I am searching for the share of Si replaced by B that brings the lattice parameter a of Si3Ge2 (C2/m) to 12.924 Å, within 0.020 Å. Each run is a PET-OMat-S calculation in UPET. Runs are possible at 0, 5.56, 8.33 and 16.67 % and at no other setting.

First setting tried: 0 %. Result: 13.059 Å. My starting point was already at the end of the range, and the result there was too high. That leaves only one direction to go, so the next run was 8.33 %, which gave 12.868 Å. A straight line through the last two runs reaches the target at about 5.9 %. The nearest setting available is 5.56 %, which gives 12.932 Å. That meets the target: 5.56 % gives 12.932 Å, after three runs in total.